## Screening films that contain silver for a target electron affinity

One candidate at a time, the electron affinity of 8 films that contain silver is calculated with LAK in VASP 6.6.1 until one comes to 3.254 eV within 0.060 eV. The geometries used were relaxed with PBE in advance. Earlier calculations supply the band gap for the candidates, tabulated here.

| candidate | crystal structure | film | band gap (eV) |
|---|---|---|---|
| Ag2CO3(001) | P2_1/m | 10.0 Å | 1.49 |
| Li4AgCl5(100) | I4/mmm | 7.5 Å | 3.72 |
| CuAgS(010) | Cmcm | 13.7 Å | 0.73 |
| NaAgCl2(110) | – | 8 Å, Ag at the surface | 2.77 |
| Ag2O(111) | Pn-3m | 11.1 Å | 0.63 |
| K2TaAgS4(010) | Fddd | 10.1 Å | 2.08 |
| Ag2SO4(001) | Fddd | 12.3 Å | 1.80 |
| InAgSe2(110) | I-42d | 10.9 Å | 1.40 |

Earlier results for films that contain silver show that those with a larger band gap mostly have a smaller electron affinity, which guides the choice. First comes CuAgS(010). Its electron affinity is 4.164 eV. The last result is too high, so a crystal with a larger band gap comes next: K2TaAgS4(010), at 2.08 eV. It gives 3.238 eV. That matches the target of 3.254 eV within the tolerance, so this is the crystal looked for, found after two runs.